Finding a crystal with the right maximum atomic spin moment among crystals that contain manganese

The question here is which of 10 crystals that contain manganese has a maximum atomic spin moment of 3.14 μB, within 0.03 μB. We calculate the maximum atomic spin moment one candidate at a time with PBEsol in Quantum ESPRESSO 7.5.

Earlier calculations give us the volume per atom of every candidate, as listed here:

<table>
<tr><th>candidate</th><th>structure</th><th>volume per atom (Å³)</th></tr>
<tr><td>MnNiTe2</td><td>R-3m</td><td>19.95</td></tr>
<tr><td>MnFeNi4Pd2</td><td>P4/mmm</td><td>11.94</td></tr>
<tr><td>MnFe2Ni9</td><td>P-3m1</td><td>10.67</td></tr>
<tr><td>Mn2ZnNi4Si</td><td>R-3m</td><td>11.28</td></tr>
<tr><td>Mn2NiCuSb2</td><td>R3m</td><td>17.16</td></tr>
<tr><td>MnFe2Ni9</td><td>P4/mmm</td><td>10.68</td></tr>
<tr><td>MnFeNi5Ir</td><td>Pmm2</td><td>11.21</td></tr>
<tr><td>K6MnCl8</td><td>Fm-3m</td><td>30.72</td></tr>
<tr><td>Hf2VMn4W</td><td>R-3m</td><td>13.56</td></tr>
<tr><td>LiMn</td><td>CsCl type</td><td>13.88</td></tr>
</table>

Earlier results for crystals that contain manganese show that those with a larger volume per atom mostly have a larger maximum atomic spin moment, and we use this to guide the choice.

We begin with MnFeNi5Ir. The calculation gives 2.94 μB. With the value below the target, MnFeNi4Pd2 is tried next for its larger volume per atom of 11.94 Å³. The result is 3.42 μB. Too high. Mn2ZnNi4Si, whose volume per atom is 11.28 Å³, is smaller in volume per atom and gives 3.14 μB. That settles it: this is the crystal we were looking for, found after three runs.